We look for the pressure that brings the mean nearest-neighbour distance of ZrPtGe (half-Heusler) to 2.6333 Å, with a tolerance of 0.0010 Å. Each run uses LDA in GPAW 26.7.0. Only the settings 0, 2, 4 and 6 GPa are available for runs.

A first calculation at 2 GPa gives 2.6231 Å.

So far the result is too low. We know that pressure usually brings the atoms closer together. This tells us which side to search, and the next run uses 0 GPa, which gives 2.6331 Å. The value is within the tolerance, and the search ends after two runs.